### Which of the crystals that contain selenium has the wanted Grüneisen parameter

Goal: among 15 crystals that contain selenium, one with a Grüneisen parameter of 0.54, within 0.09. The Grüneisen parameter is calculated per candidate with PBEsol in Quantum ESPRESSO.

Previous calculations provide the shear modulus of each candidate. The table lists them.

\begin{tabular}{lrr}
\hline
candidate & structure & shear modulus (GPa) \\
\hline
CdHgSeS & P3m1 & 14.9 \\
ZrSiSe & P4/nmm & 81.8 \\
Mg2TeSe & Cm & 12.4 \\
HfSe2 & P2\_1/c & 35.3 \\
MgZnSe2 & P-4m2 & 19.9 \\
Pb4TeSe3 & Pm-3m & 28.6 \\
Ca4SeS3 & Pm-3m & 40.1 \\
K4SeS & P4/mmm & 9.4 \\
Be2TeSe & I-42d & 46.9 \\
NaYSe2 & R-3m & 26.6 \\
CaPbSe2 & P4/mmm & 29.9 \\
Sn3PbSe4 & Pm-3m & 30.3 \\
La4PSe3 & Pm-3m & 41.2 \\
Y4SeS3 & Pm-3m & 43.7 \\
Cd4Te3Se & P-43m & 14.2 \\
\hline
\end{tabular}

Among crystals that contain selenium, a higher shear modulus has mostly gone with a larger Grüneisen parameter in earlier results. The search uses this to choose candidates. For NaYSe2, the first candidate, the calculation gives 1.40. Since the value is above the target, the next choice is Mg2TeSe, whose shear modulus is lower at 12.4 GPa. The result is 0.32. The last two results, joined by a straight line, point to a shear modulus near 15.3 GPa. Running CdHgSeS, whose shear modulus of 14.9 GPa is the nearest among those left, gives 0.39. Since the value is below the target, the next choice is MgZnSe2, whose shear modulus is higher at 19.9 GPa. The result is 0.60. With this result the target of 0.54 is met, and the search among the crystals is complete.